### Finding the biaxial strain in the (0001) plane that gives ZrSi2N4 (R3m) its wanted electronic permittivity

This search asks at which biaxial strain in the (0001) plane ZrSi2N4 (R3m) reaches an electronic permittivity of 6.930, within 0.030. The unnamed code with r2SCAN supplies the values. A relaxation with PBEsol precedes these calculations and supplies the structures. The available runs use 0, +1.2, +2.4 and +3.6 %, and nothing lies in between.

We start at +2.4 % and obtain 6.848. This is too low, and a single run does not show which way to go. A second run at 0 % gives 7.082. The last two runs, joined by a straight line, point to about +1.6 %. At +1.2 %, the nearest available setting, we find 7.022. No available setting meets the target of 6.930. The neighbouring settings +1.2 % and +2.4 % bracket it, yet both miss the tolerance. Of the two, +2.4 % comes closest at 6.848, and a linear interpolation places the target near +1.8 %.